Using PET-OMat-S in UPET, candidates among 12 crystals of space group F-43m that contain cobalt are calculated one by one until one has a density within 0.200 g/cm³ of 11.297 g/cm³.

Already available for every candidate is its mean atomic mass:

```
candidate   mean atomic mass (u)
CoNiCuRu                    70.6
ZnCr4CoO8                   32.9
TaCo4Mo                     85.4
LiInCo4Se8                  70.7
HfInFeCo                   102.0
CrGaFeCo                    59.1
TiInFeCo                    69.4
MnGaFeCo                    59.9
MgAl4CoO8                   22.8
AlCo4W                      74.4
ZrInFeCo                    80.2
TaNbCo4                     84.9
```

For crystals of space group F-43m that contain cobalt, earlier results suggest that a higher mean atomic mass mostly comes with a higher density. The candidates are picked with this in mind.

First comes MnGaFeCo. Its density is 8.655 g/cm³. Too low. Next is TaNbCo4, chosen for its higher mean atomic mass of 84.9 u, and it gives 11.162 g/cm³. Match found. The search is complete after two runs.